Choosing strain along [100] under uniaxial stress to set the volume per atom of HfNb3Si4 (Pm)

I search for the strain along [100] under uniaxial stress that brings the volume per atom of HfNb3Si4 (Pm) to 16.02 Å³ ± 0.01 Å³, calculating with PET-OMat-S in UPET. Runs are available at -1.2, 0, +1.2 and +2.4 % and at no other settings.

At 0 %, the result is 15.93 Å³. So far the result is too low. Because stretching a crystal usually gives it more volume, the next run used +1.2 %. It gives 16.02 Å³. That is within the tolerance, so the search ends here.